The Debye temperature of crystals of two elements and the choice of a crystal

Calculations with PET-OMat-S+D3(BJ) in UPET, one candidate at a time, are to find which of 12 crystals of two elements has a Debye temperature of 233.75 K within 30.00 K.

The volume per atom of each candidate, known from earlier calculations, is listed below.

| candidate | volume per atom (Å³) |
|---|---|
| BaSe3 (C2/m) | 28.8 |
| CaH2 (fluorite) | 12.8 |
| AlP (R-3m) | 20.8 |
| SnO2 (Pbcn) | 12.2 |
| TeSe11 (C2) | 25.7 |
| InSb (wurtzite) | 35.1 |
| Si3N4 (I-43d) | 9.6 |
| K2Se (antifluorite) | 36.8 |
| BP (zinc blende) | 11.4 |
| BeTe2 (Pa-3) | 22.1 |
| BaTe (rock salt) | 42.8 |
| InAs (Pa-3) | 25.8 |

In crystals of two elements, as earlier results show, the Debye temperature mostly falls as the volume per atom rises, being lower where the volume per atom is larger, and the choice follows this.

1. First, InSb is calculated, giving 175.74 K.
2. This result is too low, so a crystal with a smaller volume per atom is taken next: BaSe3, with a volume per atom of 28.8 Å³. It gives 214.41 K.

This crystal matches the target, and the search ends here.